Selecting from crystals of space group P6_3/mmc by band gap

To find a band gap of 0.42 eV within 0.10 eV among 10 crystals of space group P6_3/mmc, candidates are calculated one at a time with LDA in CP2K 2026.2. Previously calculated formation energies of the candidates are given in the table below.

| candidate | formation energy (eV/atom) |
|---|---|
| Na3Sb | -0.45 |
| ScAlO3 | -3.25 |
| Zr2Al | -0.39 |
| MoC | -0.08 |
| MoS2 | -1.11 |
| CuSe | -0.10 |
| YN | -2.02 |
| YAlO3 | -3.61 |
| Ni2Ge | -0.29 |
| AlInS3 | -0.90 |

For crystals of space group P6_3/mmc, earlier results indicate that the band gap is mostly smaller where the formation energy is higher. This guides the choice.

First, MoC is calculated, giving 0.00 eV. The value falls short of the target, so Na3Sb, with a lower formation energy of -0.45 eV/atom, comes next and gives 0.47 eV. The search therefore ends here, with this crystal as the one sought.